For Mg2Si (antifluorite), the task is to tune the pressure until the density is 2.09 g/cm³, within 0.01 g/cm³. Each setting is calculated with PET-OMat-S in UPET. The available settings are 0, 1, 2 and 3 GPa, and any answer must come from this list.

A first run at 0 GPa yields 1.97 g/cm³. Our current value was too low. Physics helps here: pressure raises the density. That fixes the side of the next setting, 2 GPa, and the run there gave 2.05 g/cm³. A straight line through the last two runs reaches the target at about 3.0 GPa. The nearest setting available is 3 GPa, and it gives 2.09 g/cm³. This lies close enough to the target value of 2.09 g/cm³, so no further runs are needed.